Crystals that contain lanthanum with a given formation energy

Among 14 crystals that contain lanthanum, one with a formation energy of -0.5474 eV/atom within 0.1000 eV/atom is sought. PBEsol calculations in the unnamed code treat one candidate at a time. The candidates and their mean atomic masses, known in advance:

```
candidate       structure  mean atomic mass (u)
La2I2NCl            P-4m2                    97
LaYNb2O8               C2                    45
LaVO4            I4_1/amd                    42
LaGa2N3             P-3m1                    53
La3Ge2N3O4          I-4m2                    56
La2Al2GaAs           Imm2                    79
La2AuPt3Si2Sn2         C2                   135
La4C4SO3               Cm                    57
KLaZr2Se6          P4/mmm                    83
Cs2LiLaBr6          Fm-3m                    89
La2AgAuSb4          P-4m2                   134
LaNi2SiPb            I4mm                    98
LaNb2InO7           I-4m2                    50
LaLuY2O6               Pm                    59
```

The candidates are crystals that contain lanthanum. Earlier results for crystals that contain lanthanum indicate that a higher mean atomic mass mostly comes with a higher formation energy, and this guides which candidate is tried.

The search begins with KLaZr2Se6, whose formation energy comes out at -1.3472 eV/atom. The result falls short of the target. Next is LaNi2SiPb, whose mean atomic mass is higher at 98 u, and it gives -0.5113 eV/atom. This matches the target of -0.5474 eV/atom within the tolerance, so the crystal is the one looked for.